This memo reports a search among 9 crystals of space group Pmmm for one with a lattice parameter a of 3.795 Å, to within 0.020 Å. Candidates are calculated one after another with r2SCAN using the unnamed plane-wave code.

The mean atomic mass of every candidate is already known and is listed below.

| candidate | mean atomic mass (u) |
|---|---|
| Ti3TaSi2Ge2 | 65.7 |
| TiNbAl12W2 | 52.0 |
| ZrTiO4 | 33.8 |
| Ti3NbSi2Ge2 | 54.7 |
| Ti3WSi2Ge2 | 66.1 |
| Ge6Te3SeS2 | 80.1 |
| Hg6Te3SeS2 | 144.1 |
| Sn6Te3SeS2 | 103.2 |
| CuAuPd4Sn2 | 115.5 |

Within crystals of space group Pmmm, the mean atomic mass and the lattice parameter a have tended to rise together: those with a higher mean atomic mass mostly have a larger lattice parameter a. This informs the choice.

The first candidate is Sn6Te3SeS2, and its lattice parameter a comes out as 4.348 Å. Too high. Moving to a lower mean atomic mass, the next candidate is TiNbAl12W2 (52.0 u), which gives 3.804 Å. The crystal meets the requirement, so no further candidates are checked. Total: two runs.